Control of the mean nearest-neighbour distance of Na2Re2AsP (P4mm) by biaxial strain in the (001) plane

We determine, with PET-OMat-S in UPET 0.3.1, the biaxial strain in the (001) plane at which Na2Re2AsP (P4mm) attains a mean nearest-neighbour distance of 2.649 Å to within 0.001 Å. The accessible settings are restricted to -1.5, 0, +1.5 and +3 %.

Starting at 0 % gives 2.642 Å. With the value too low, the next step follows from physics: stretching a crystal usually moves its atoms apart. Hence +3 %, giving 2.657 Å.

A linear estimate from the last two runs points to about +1.4 %. We run the nearest setting, +1.5 %, and obtain 2.649 Å. The result lies within tolerance, so the search stops after three runs.